Our aim was to find a candidate among 13 crystals of space group P3m1 with a minimum direct gap within 0.1 eV of 0.6 eV. The calculations were done one crystal at a time in FLEUR MaX-R8.1 with PBEsol. The geometries were relaxed first, using PBE, and then kept fixed for these calculations. Here is the mean atomic mass of each candidate, which is known before the search starts.

| candidate | mean atomic mass (u) |
|---|---|
| Al4As3P | 45.46 |
| Zn2CdS3 | 56.56 |
| Zn2TeSe | 84.33 |
| MgZnHgTe3 | 112.18 |
| K2Sn2SbP | 78.06 |
| Ga2AsP | 61.34 |
| ScBiO3 | 60.39 |
| InAlN2 | 42.45 |
| MgBe3O4 | 14.42 |
| LuScO3 | 53.58 |
| CdPbTeSe | 131.55 |
| GaAl3N4 | 25.84 |
| MgZn3O4 | 35.56 |

Among crystals of space group P3m1, earlier results show that a smaller minimum direct gap is mostly found where the mean atomic mass is higher. This guided our choice.

We started with MgZn3O4, which gives 1.1 eV. This is higher than we want, so we went to Al4As3P, whose mean atomic mass of 45.46 u is higher. We get 1.6 eV. For Al4As3P, the result moved away from the target, against the rule of thumb, so the mean atomic mass is not all that counts. We carried on with the search. Since the result lies above the target, a crystal with a higher mean atomic mass is taken next: Ga2AsP, at 61.34 u, which gives 0.6 eV. So this is the crystal we were looking for.